At which thickness of a film with (10-10) faces does the minimum direct gap of CdTe (wurtzite) reach 1.564 eV, within 0.030 eV? This is answered by calculations with r2SCAN in GPAW 26.7.0. For this question, the available settings are 4, 7.9, 11.9 and 15.9 Å only.

We begin at 4 Å, which yields 2.135 eV. An extreme setting was used first, and the value it produced is above the target. Because no setting lies further out, the search proceeds inward to 7.9 Å, which gives 1.788 eV. The direction was right, but the value is still short of the target. A run further along, at 15.9 Å, gives 1.546 eV. This is within the tolerance, so the search ends.

The table below lists all runs described above, in the order in which they were made.

| thickness (Å) | minimum direct gap (eV) |
|---|---|
| 4 | 2.135 |
| 7.9 | 1.788 |
| 15.9 | 1.546 |